The effective electron mass across crystals of three elements and the choice of a candidate

In this protocol the effective electron mass of 13 crystals of three elements is calculated one crystal after the other with r2SCAN in the unnamed plane-wave code until one of them reaches 0.31 mₑ within 0.03 mₑ.

For each candidate, the minimum direct gap is already known from previous calculations, as the table shows.

| candidate | minimum direct gap (eV) |
|---|---|
| NbBiO4 (I4_1/a) | 3.461 |
| Al4As3P (Amm2) | 1.775 |
| MgZn3Se4 (P3m1) | 2.051 |
| ZrPtSn (half-Heusler) | 1.887 |
| AlGa4Sb5 (I-4m2) | 0.632 |
| BeCd2Se3 (P3m1) | 1.402 |
| Si3SnC4 (P-43m) | 2.089 |
| AlAuS2 (P6_3/mmc) | 2.220 |
| MgGeO3 (R-3) | 4.994 |
| ScInO3 (Cm) | 3.158 |
| MgZn3Se4 (Cm) | 2.104 |
| CdZnS2 (P-4m2) | 1.927 |
| LiAsO3 (R-3) | 4.819 |

Among crystals of three elements, a larger minimum direct gap has in earlier results mostly gone together with a larger effective electron mass. The search uses this to decide which candidate to try.

The calculation for Si3SnC4, the first candidate, yields 0.50 mₑ. To bring the value down toward the target, a crystal with a smaller minimum direct gap is chosen next: Al4As3P, at 1.775 eV, which gives 0.30 mₑ. The crystal therefore matches the target within the tolerance and is the one the search was looking for.